Our question: at what share of Pd replaced by Co does the mean nearest-neighbour distance of Pd (fcc) reach 2.5958 Å, within 0.0200 Å? We answer it with PBE calculations in Quantum ESPRESSO. Keep in mind that we cannot pick any setting we like. Runs exist for 0, 25, 50, 75 and 100 % and nothing else.

Our starting point is 100 %. There the value is 2.4889 Å.

The first run sat at the edge of the available settings. Its result was too low, so every remaining candidate lies on one side. We try 75 % and get 2.5846 Å. That is within the tolerance, so the search ends.